Which biaxial strain in the (0001) plane gives AlGa3InP5 (R3m) a density of 3.828 g/cm³? A deviation of up to 0.007 g/cm³ is accepted. The density is calculated with PBEsol in the unnamed plane-wave code. The available settings are 0, +0.75, +1.5 and +2.25 %. No others can be computed.

The first setting tried is 0 %. It yields 3.964 g/cm³. The value so far is too high. Since stretching a crystal usually lowers its density, the next setting is +1.5 %. It gives 3.876 g/cm³. A linear estimate from the last two points gives about +2.32 %. We run the closest available setting, +2.25 %, and get 3.833 g/cm³. That is within the tolerance, so no further run is needed. Total: three runs.